This search goes through 12 crystals that contain zinc to find one with an elastic constant C13 of 21.4 GPa, within 2.0 GPa. Candidates are calculated one by one with PBE, using the unnamed plane-wave code. Each candidate's volume per atom is known from earlier calculations. The values are:

| candidate | structure | volume per atom (Å³) |
|---|---|---|
| MgZn2O3 | P3m1 | 12.28 |
| Zn2PbSe2S | P-3m1 | 21.53 |
| MgZn3O4 | P3m1 | 12.29 |
| LiZnFe2As2 | P4mm | 14.35 |
| ZnGeP2 | I-42d | 20.50 |
| ZnS | P6_3mc | 20.17 |
| ZnIn2SiO6 | P-6m2 | 12.11 |
| Mg3ZnHg2Se6 | P3m1 | 27.59 |
| MgZn2Cd2S5 | R3m | 23.03 |
| ZnCuO2 | P3m1 | 11.99 |
| ZnIn2Se4 | I-4 | 28.37 |
| ZnSnP2 | I-42d | 23.24 |

Earlier results for crystals that contain zinc show that those with a larger volume per atom mostly have a lower elastic constant C13. This rule guides the choice of the next candidate. Starting with ZnSnP2, we obtain 47.3 GPa. The value exceeds the target, so a crystal with a larger volume per atom comes next. For ZnIn2Se4, with 28.37 Å³, the result is 21.2 GPa. This matches the target of 21.4 GPa within the tolerance, so this crystal is the one we are looking for.